We seek the share of Pd replaced by Pt at which the volume per atom of La2Al3Ga3Pd4 (P6/mmm) comes to 18.222 Å³, within 0.006 Å³. Each run is a calculation with PBEsol in GPAW. Runs are possible at 0, 25, 50, 75 and 100 % and at no other setting.

Starting at 100 %, we obtain 18.256 Å³.

With the first run at the edge of the range and its value too high, one side of the range is closed. The next run is at 50 %. Its value is 18.183 Å³.

A linear estimate from the last two runs puts the target near 77 %. We run at 75 %, the closest available setting, and obtain 18.218 Å³.

The target is reached at 75 %, where the value is 18.218 Å³. This took three runs.